The aim is a crystal with a bulk modulus of 68 GPa, within 8 GPa, chosen from 15 crystals that contain oxygen. Candidates are calculated one by one with LDA in SIESTA. Here is the volume per atom of each candidate, as found in earlier calculations.

| candidate | volume per atom (Å³) |
|---|---|
| CO (rock salt) | 7.38 |
| ZrO2 (fluorite) | 10.70 |
| PbBiClO2 (Cmcm) | 18.83 |
| ZnCdO2 (P3m1) | 13.38 |
| Bi2SeO2 (I4/mmm) | 18.16 |
| HfSiO4 (Cmmm) | 9.89 |
| SnSO (Imma) | 18.21 |
| InCuO2 (P6_3/mmc) | 13.30 |
| ScNbSiGeO8 (I-4m2) | 10.58 |
| CsRb2TaO8 (I-42m) | 16.03 |
| CO2 (I-42d) | 7.37 |
| Cs2NbSbO6 (Fm-3m) | 13.65 |
| Cd2SO (P4/mmm) | 15.78 |
| ScInO3 (R3c) | 11.92 |
| KTaO3 (cubic perovskite) | 12.31 |

Among crystals that contain oxygen, a larger volume per atom has mostly gone with a lower bulk modulus in earlier results, so I let that steer the search.

The first candidate is Bi2SeO2. It gives 98 GPa.

That is too high, so I turn to a crystal with a larger volume per atom: PbBiClO2, at 18.83 Å³. It gives 62 GPa.

That is within the tolerance, so this is the crystal I was looking for.